# A target elastic constant C13 among crystals that contain lutetium

The search covers 14 crystals that contain lutetium. The target is an elastic constant C13 of 33.3 GPa with a tolerance of 3.0 GPa, and each candidate is calculated singly with MACE-MPA-0 in MACE 0.3.16.

The volume per atom of every candidate is known from earlier calculations. The following table collects these values.

| candidate | structure | volume per atom (Å³) |
|---|---|---|
| LuTiSO6 | P312 | 10.79 |
| LuHf2TaO8 | I-4 | 11.51 |
| LuGa3O6 | R3 | 10.84 |
| Lu4MgZnPd2 | R-3m | 21.75 |
| CeLuO3 | P3m1 | 14.13 |
| LaLu2YO6 | P-3m1 | 15.48 |
| LuYO3 | R3c | 14.21 |
| RbLuSO | R3m | 20.99 |
| La5LuO9 | R3 | 15.95 |
| Lu2CuO4 | I4/mmm | 11.89 |
| LuBi2ClO4 | P4/mmm | 16.86 |
| LuYHg6 | R-3m | 23.38 |
| LuTiSO2 | P4/mmm | 14.32 |
| Lu2GaInO6 | P-3m1 | 13.62 |

For crystals that contain lutetium, the elastic constant C13 has mostly decreased as the volume per atom increased in earlier results. The choice of the next candidate follows this pattern.

Lu2CuO4 is calculated first. The result is 58.3 GPa. The result is above the target. Moving to a larger volume per atom leads to La5LuO9, whose volume per atom is 15.95 Å³. The calculation gives 57.6 GPa. The value exceeds the target, so the search moves to a larger volume per atom. The next candidate, RbLuSO, has 20.99 Å³. It yields 29.5 GPa. The value falls short of the target, so the search moves to a smaller volume per atom. The next candidate, LuBi2ClO4, has 16.86 Å³. It yields 31.4 GPa. This is the crystal that was looked for. No further candidate needs to be examined.